**Finding a crystal with a chosen longitudinal speed of sound among crystals that contain selenium**

Which crystal should we pick? The candidates are 9 crystals that contain selenium. The goal is a longitudinal speed of sound of 5.492 km/s, within 0.080 km/s. We compute the longitudinal speed of sound of each candidate separately, with r2SCAN in the unnamed code. Below is the known mean atomic mass of each candidate.

```
candidate	mean atomic mass (u)
In2CuBiSe2 (I-4m2)	110.0
Mg3TeSeS (P3m1)	51.9
ZnCd3SeS3 (Amm2)	72.2
Mg2HgSeS2 (Cm)	65.4
ZnBe3Se4 (P-43m)	51.0
Hg2TeSe (R3m)	151.9
Sc2Se3 (Immm)	65.4
Mg7ZnSe8 (Cmmm)	54.2
NaH3SeO5 (Cc)	18.5
```

For crystals that contain selenium, past results show a trend. When the mean atomic mass is higher, the longitudinal speed of sound is mostly lower. We let this guide the search.

First up: ZnCd3SeS3. We get a longitudinal speed of sound of 4.237 km/s. To bring the value up, the next candidate has a lower mean atomic mass: ZnBe3Se4 (51.0 u). The result is 5.505 km/s. This crystal meets the target, 5.492 km/s, and we stop after two runs.